Finding a target maximum zone-centre phonon frequency without LO shift among crystals of four elements

We look for a maximum zone-centre phonon frequency without LO shift of 355 cm⁻¹, within 30 cm⁻¹, among 12 crystals of four elements. Each candidate is calculated in turn with MACE-MPA-0 in MACE 0.3.16. For each candidate, the mean nearest-neighbour distance is already available from earlier work. The table lists them.

\begin{tabular}{lr}
\hline
candidate & mean nearest-neighbour distance (Å) \\
\hline
Zr2HfSnO8 (Pmm2) & 2.0723 \\
AlGa3Ag4O8 (P-3m1) & 2.0369 \\
GaAgSO (R3m) & 2.3317 \\
YScIn2O6 (P-3m1) & 2.1522 \\
HfRu2PbO6 (P4/mmm) & 2.1067 \\
MgHfFe2Pt2 (Imm2) & 2.6042 \\
TiSiPb2O6 (Fm-3m) & 2.0454 \\
MgHgTeSe (P3m1) & 2.6922 \\
ZnSnAsP (R3m) & 2.4914 \\
Ge2Sb2Te4Se (Cm) & 2.8107 \\
LaTiAl2O6 (P4/nbm) & 1.9576 \\
Lu2MgSnO6 (P4/mmm) & 2.0724 \\
\hline
\end{tabular}

The choice is guided by a trend seen earlier for crystals of four elements. Those with a larger mean nearest-neighbour distance mostly show a lower maximum zone-centre phonon frequency without LO shift.

The first candidate is TiSiPb2O6, with a maximum zone-centre phonon frequency without LO shift of 726 cm⁻¹. Since the value lies above the target, we take ZnSnAsP, whose mean nearest-neighbour distance is larger at 2.4914 Å. Its result is 315 cm⁻¹. Too low, so a smaller mean nearest-neighbour distance is wanted next. YScIn2O6, with 2.1522 Å, gives 599 cm⁻¹. Above the target. Next is GaAgSO, with a mean nearest-neighbour distance of 2.3317 Å, which is larger. The calculation gives 363 cm⁻¹. So this crystal meets the target 355 cm⁻¹, and no further candidates need to be checked.